For ZnTe (zinc blende), the biaxial strain in the (111) plane is varied until the volume per atom is 28.34 Å³ within 0.03 Å³. All runs use PBEsol in VASP 6.6.1. The available settings are limited to -0.5, 0, +0.5 and +1 %.

First run at 0 %: 27.94 Å³.

The value so far is too low. Since stretching a crystal usually gives it more volume, the next run uses +1 %, which gives 28.33 Å³.

This meets the target within the tolerance. The search ends after two runs.